# Biaxial strain in the (0001) plane required for a given volume per atom of MgZnO2 (R-3m)

Target: volume per atom of MgZnO2 (R-3m) equal to 10.058 Å³ ± 0.030 Å³, varying the biaxial strain in the (0001) plane. Method: PET-OMat-S, run in UPET 0.3.1. Runs can be performed at -2, -1, 0, +1 and +2 %, and at no other setting.

The first run, at 0 %, gives 9.929 Å³.

The setting +1 % is chosen next, since the value so far is too low and stretching a crystal usually gives it more volume. The calculation at +1 % gives 10.072 Å³.

With this result the target of 10.058 Å³ is reached within the tolerance, and the search stops.

By interpolation, the setting for exactly 10.058 Å³ is about +0.90 %.